# Solution: a crystal among crystals that contain gallium with a set minimum direct gap

Among 13 crystals that contain gallium, we look for one with a minimum direct gap within 0.090 eV of 0.380 eV. Calculations with LDA in FLEUR are run for one candidate at a time. These calculations use structures that had already been relaxed with PBE.

Each candidate's mean atomic mass is already available, as the table shows.

```
candidate  structure  mean atomic mass (u)
Sc3GaO6          R-3                 30.06
GaInO3           R32                 46.51
GaAlN2         P-4m2                 31.18
ScGaN2          R-3m                 35.67
ScGa2N3       P6_3mc                 37.74
Ga2PCl        Pmn2_1                 51.47
GaAlP2          P3m1                 39.66
Al2GaInN4       P3m1                 36.82
GaAuO3          C2/c                 62.94
GaAlAs2         P3m1                 61.64
GaInN2          P3m1                 53.14
GaIn3P4        P-43m                 67.26
GaN        rock salt                 41.87
```

For crystals that contain gallium, earlier results show that mean atomic mass and minimum direct gap mostly move in opposite directions: a higher mean atomic mass usually means a smaller minimum direct gap. The choice follows from this. Our first choice is GaN, and its minimum direct gap is 2.400 eV. Too high. A higher mean atomic mass should help, so the next candidate is GaAuO3, with a mean atomic mass of 62.94 u. It gives 1.544 eV. To bring the value down, we pick a crystal whose mean atomic mass is higher: GaIn3P4, at 67.26 u. The result is 0.405 eV. This is the crystal we were looking for, so the search ends here.